**Effect of biaxial strain in the (0001) plane on the band gap of MgMoN2 (P6_3/mmc)**

The biaxial strain in the (0001) plane at which MgMoN2 (P6_3/mmc) attains a band gap of 0.92 eV, within 0.05 eV, is sought through calculations with optB88-vdW in CP2K. The calculations use structures relaxed earlier with PBEsol. Values exist only at -1.5, 0, +1.5 and +3 %, with no intermediate settings.

A first calculation at −1.5 % yields 1.02 eV. With the first run at the end of the range already too high, the remaining candidates lie on one side. Of these, +1.5 % comes next and gives 0.51 eV.

With the target bracketed by −1.5 % and +1.5 %, a run at 0 % yields 0.79 eV. Neither −1.5 % nor 0 %, adjacent among the available settings, gives a result within the tolerance of the target value, although the target of 0.92 eV lies between them. The best available is −1.5 %, at 1.02 eV. The straight line joining the two results meets the target at about −0.8 %.